## Effect of shear strain between [001] and [110] on the mean nearest-neighbour distance of Ta2Cd2O7 (Fd-3m), with a target value in view

I search for the shear strain between [001] and [110] that brings the mean nearest-neighbour distance of Ta2Cd2O7 (Fd-3m) to 2.0348 Å ± 0.0008 Å, calculating with PBEsol in VASP 6.6.1. Runs are available at 0, +2.25, +4.5 and +6.75 % and at no other settings.

My first run is at +4.5 %. It gives 2.0371 Å. The value is above the target. To find the direction, I run a second point at +2.25 %, which gives 2.0412 Å.

Drawing a straight line through the last two results puts the target near +5.8 %. At +6.75 %, the nearest setting, I obtain 2.0333 Å. The search ends without a match. Results for +4.5 % and +6.75 %, adjacent settings, fall on either side of 2.0348 Å, and both are outside the tolerance. +6.75 % comes closest at 2.0333 Å. Interpolating linearly between them, I estimate the target setting at about +5.9 %.